At which pressure does TiCoSb (half-Heusler) attain a lattice parameter a of 5.72 Å, to within 0.01 Å? This was determined from AM05 calculations performed with SIESTA. Calculations are available only at the following settings: 0, 2, 4 and 8 GPa.

An initial calculation at 0 GPa yields 5.82 Å. Because pressure usually shortens the lattice parameters, a value that is too high indicates on which side the target lies. The next run was therefore made at 4 GPa and yielded 5.77 Å. The straight line through the last two points meets the target at roughly 8.0 GPa. We therefore ran 8 GPa, the nearest available setting, and obtained 5.73 Å. With the target of 5.72 Å reproduced within the tolerance, the search is complete.

The calculations described above are listed in the following table in the order in which they were performed.

| pressure (GPa) | a (Å) |
|---|---|
| 0 | 5.82 |
| 4 | 5.77 |
| 8 | 5.73 |